**Search over biaxial strain in the (001) plane for a wanted density of RuAs2 (Pnnm)**

Which biaxial strain in the (001) plane gives RuAs2 (Pnnm) a density of 8.39 g/cm³ within 0.02 g/cm³? Runs with PBEsol in Quantum ESPRESSO answer this. Calculations can be run at -1, 0, +1 and +2 % and at no other settings.

Run 1 at −1 %: 8.51 g/cm³. Current value: too high. Because stretching a crystal usually lowers its density, the search moves to +1 % and obtains 8.27 g/cm³. The last two runs, joined by a straight line, put the target near 0.0 %. At 0 %, the closest setting available: 8.39 g/cm³. That matches 8.39 g/cm³ within tolerance, and the search stops here, after three runs.